Using Quantum ESPRESSO with PBEsol, we locate the biaxial strain in the (001) plane at which SnO2 (rutile) reaches a minimum direct gap of 0.695 eV to within 0.010 eV. The available settings are limited to 0, +1, +2 and +3 %.

Our starting point is +1 %, with a result of 0.833 eV. The value exceeds the target. To find the direction, we run a second calculation at +2 %, which gives 0.757 eV. From a straight line through the two most recent runs, the target lies at roughly +2.8 %. At +3 %, the closest available setting, we find 0.692 eV. The result meets the target of 0.695 eV within the tolerance, so the search stops after three runs.

We summarize all of these runs in the table below, listed in the order in which they ran.

```
strain (%)  minimum direct gap (eV)
1                             0.833
2                             0.757
3                             0.692
```